# A crystal with the wanted effective electron mass among crystals of two elements

The target was an effective electron mass of 0.31 mₑ, within 0.02 mₑ. The candidates were 14 crystals of two elements. I calculated one at a time, with GLLB-SC in GPAW. The structures were relaxed first, with PBEsol. These calculations used them as they were. These are the band gaps from earlier calculations, one per candidate.

```
candidate             band gap (eV)
ZnS (P6_3mc)                    3.8
CdS (zinc blende)               2.4
Rb2Se (antifluorite)            5.1
LiCl (rock salt)               10.6
CaS (rock salt)                 4.6
SiO2 (P4_12_12)                 9.8
K2Se (antifluorite)             5.5
BN (wurtzite)                   7.7
BP (zinc blende)                1.8
Na2Se (antifluorite)            4.8
K2S (antifluorite)              6.1
KO (P6_3/mmc)                   5.3
Cs3Bi (Fm-3m)                   2.0
BP (wurtzite)                   1.5
```

For crystals of two elements, earlier results show a clear trend. A larger band gap usually means a larger effective electron mass. So I picked candidates with that in mind.

The first run was for SiO2. It gave an effective electron mass of 0.58 mₑ. Too high. Next was K2S, with a smaller band gap of 6.1 eV. The result was 0.45 mₑ. Drawing a straight line through the last two points gives a band gap of roughly 2.1 eV. Cs3Bi, at 2.0 eV, is the nearest one left. It gave 0.20 mₑ. The last two results, on a straight line, call for a band gap near 3.8 eV. Among the remaining crystals, ZnS is closest with 3.8 eV. Its result was 0.21 mₑ. That falls short. A crystal with a larger band gap should help, so I ran Na2Se, whose band gap is 4.8 eV. It gave 0.31 mₑ. This one fits, so I stopped here.